Using PBEsol in CP2K, we search for the strain along [001] under uniaxial stress at which the band gap of LaLuO3 (Pnma) comes to 4.427 eV, allowing a deviation of 0.009 eV. Our calculations admit no settings other than 0, +1, +2 and +3 %.

We begin at +3 % and obtain 4.255 eV. An extreme setting starts the search, and its result falls short of the target. This leaves candidates on one side only. Among them, +2 % comes next and gives 4.320 eV.

From a linear estimate through the last two points, the target lies at about +0.4 %. At 0 %, the closest available setting, the calculation gives 4.433 eV. With this value inside the tolerance, the search stops. It takes three runs in all.